We look for the pressure that brings the volume per atom of SnSiO4 (R-3m) to 21.98 Å³, allowing a deviation of 0.07 Å³. The runs are PBEsol calculations carried out in VASP 6.6.1. Here the available settings are 0, 2, 4 and 8 GPa, and results exist for no others.

A first calculation at 8 GPa yields 21.03 Å³. The result up to now is too low. It is known that pressure lowers the volume per atom, so the setting should be changed in that sense, and we therefore try 4 GPa, obtaining 21.67 Å³. A straight line through the last two runs reaches the target at about 2.1 GPa. The nearest available setting is 2 GPa, which gives 22.03 Å³. With 22.03 Å³ at 2 GPa, the target of 21.98 Å³ is met, and the search ends after three runs.